Finding the strain along [100] under uniaxial stress that gives BaSrTi2O6 (I4mm) a target minimum direct gap

To find the strain along [100] under uniaxial stress at which BaSrTi2O6 (I4mm) has a minimum direct gap of 3.68 eV (within 0.01 eV), I ran a series of GLLB-SC calculations in GPAW. Structural relaxation was carried out separately, with PBEsol, prior to these calculations. Runs are possible at 0, +1.5, +3 and +4.5 % and at no other settings.

At 0 %, the calculation gives 3.89 eV. Since the starting point was an extreme setting and the result was too high, the search can only move in one direction. The next candidate is +1.5 %, and it yields 3.86 eV. Since the previous step helped but did not suffice, +3 % was tried next and gave 3.79 eV. Drawing a straight line through the two most recent points puts the target near +5.4 %, so the next run is at +4.5 %, the closest setting available, and it yields 3.68 eV. The result is within the tolerance, which ends the search after four runs.